Screening films that contain tin for a given electron affinity

Using VASP 6.6.1 with HSEsol, we calculate the electron affinity of one candidate at a time until one of the 13 films that contain tin comes within 0.10 eV of 3.29 eV. Before these calculations, the structures had been relaxed with PBEsol, which is not the method used for the values here. The following table gives the band gap for each candidate, as obtained in earlier calculations.

```
candidate        crystal structure             film  band gap (eV)
SnPbSeS(11-20)                 R3m            6.3 Å          0.586
Ge4SnTe5(010)                   Cm            8.4 Å          0.870
SnPbSe2(11-20)                R-3m            8.5 Å          1.236
Ge2SnSe3(010)                   Cm            4.0 Å          1.569
SnPbTeSe(11-20)                R3m            8.7 Å          1.139
ZnSnSb2(110)                 I-42d            4.4 Å          0.986
Sn3N4(0001)                 P6_3/m            8.6 Å          0.972
Si2Ge3Sn(010)                 Imm2  6.1 Å, H-capped          1.567
SnO2(100)                   rutile           11.9 Å          2.891
SnTe(001)                rock salt            9.4 Å          0.506
SnC(10-10)                  P6_3mc  6.2 Å, H-capped          3.097
Sn2TeSe(11-20)                R-3m            8.7 Å          0.900
Si3GeSn2(100)                I-4m2  8.3 Å, H-capped          1.489
```

Earlier results for films that contain tin suggest a trend: a larger band gap usually comes with a smaller electron affinity. The choice of candidates follows this trend. We start with Sn3N4(0001). Its electron affinity is 5.55 eV. Since we are above the target, we move to a larger band gap. The candidate is SnC(10-10) (3.097 eV), and it gives 2.08 eV. Since we are below the target, we move to a smaller band gap. The candidate is Si2Ge3Sn(010) (1.567 eV), and it gives 3.12 eV. Fitting a straight line through the last two points, we aim for a band gap of about 1.317 eV. That leads us to SnPbSe2(11-20) (1.236 eV), which gives 3.68 eV. Drawing a straight line through the two latest results, we expect the target at a band gap of about 1.467 eV. We take Si3GeSn2(100), at 1.489 eV, and obtain 3.42 eV. After five runs, the search ends without a match. The results so far, together with the rule that guided the search, place the wanted crystal at a band gap between 1.489 eV and 1.567 eV, but none of the untried candidates falls in that range. The closest result was that of Si3GeSn2(100), at 3.42 eV.